### Finding the biaxial strain in the (010) plane at which Sc3CoB2C2 (Imm2) reaches the wanted strain normal to the plane

At which biaxial strain in the (010) plane does the strain normal to the plane of Sc3CoB2C2 (Imm2) come to -0.491 %, within 0.100 %? We answer this with PBEsol calculations in VASP. At present, runs can be done only at -1, -0.5, +0.5 and +1 %.

At -0.5 %, the first run gives 0.469 %. The value so far is too high. Since a crystal that is stretched in a plane usually gets thinner across it, the next run used +1 %, which gave -1.071 %. A straight line through the last two runs reaches the target at about +0.44 %. The nearest available setting, +0.5 %, gives -0.498 %. The target, -0.491 %, is met within tolerance. Search complete.